Among 11 point defects in crystals that contain nitrogen, a crystal is sought whose defect formation energy is 1.89 eV, within 0.40 eV. Each candidate is calculated in turn with PBE, using Quantum ESPRESSO 7.5. Values of outward shift of the neighbours from prior calculations are available for all candidates:

\begin{tabular}{lrrr}
\hline
candidate & crystal structure & defect & mean outward shift of neighbours (Å) \\
\hline
GaIn3N4 & Pm & In-on-Ga antisite, cell of 32 atoms & 0.16 \\
TiNb2MoN4 & P3m1 & Mo-on-Nb antisite (site 2 of 2), cell of 32 atoms & -0.02 \\
ZnSiN2 & P3m1 & Si vacancy, cell of 35 atoms & 0.74 \\
Sc3In2N5 & C2/m & Sc-on-In antisite, cell of 30 atoms & -0.05 \\
InAlN2 & P3m1 & In vacancy (site 1 of 3), cell of 35 atoms & 0.10 \\
TaNb2N3 & P-6m2 & Nb vacancy, cell of 23 atoms & 0.09 \\
Si3Ge3N8 & R3 & Si vacancy, cell of 27 atoms & 0.17 \\
GaInN2 & P-4m2 & In-on-Ga antisite, cell of 32 atoms & 0.16 \\
In3AsN2 & P6\_3mc & As vacancy, cell of 35 atoms & -0.28 \\
ScInN2 & R-3m & Sc vacancy, +2\% biaxial strain in the (0001) plane, cell of 27 atoms & 0.20 \\
Ti2AlN & P6\_3/mmc & N vacancy, cell of 31 atoms & 0.06 \\
\hline
\end{tabular}

The choice is guided by earlier results for point defects in crystals that contain nitrogen: in these, a larger outward shift of the neighbours mostly accompanies a higher defect formation energy.

The calculation for the Sc-on-In antisite in Sc3In2N5, the first candidate, gives a defect formation energy of −4.50 eV. This is too low, so a crystal with a larger outward shift of the neighbours is taken next: the Sc vacancy in ScInN2, whose outward shift of the neighbours is 0.20 Å. It gives 8.42 eV. By a linear estimate from the last two results, the target corresponds to an outward shift of the neighbours of about 0.07 Å. The nearest remaining candidate is the N vacancy in Ti2AlN, at 0.06 Å. It gives 4.52 eV. The last two results, joined by a straight line, point to an outward shift of the neighbours near −0.03 Å. The closest remaining candidate, the Mo-on-Nb antisite in TiNb2MoN4 (−0.02 Å), gives 1.05 eV. The search ends here without a match. On the results so far and the rule guiding the search, the sought crystal should have an outward shift of the neighbours between −0.02 Å and 0.06 Å, but none of the untried candidates falls in that range. The nearest result was that of the Mo-on-Nb antisite in TiNb2MoN4, at 1.05 eV.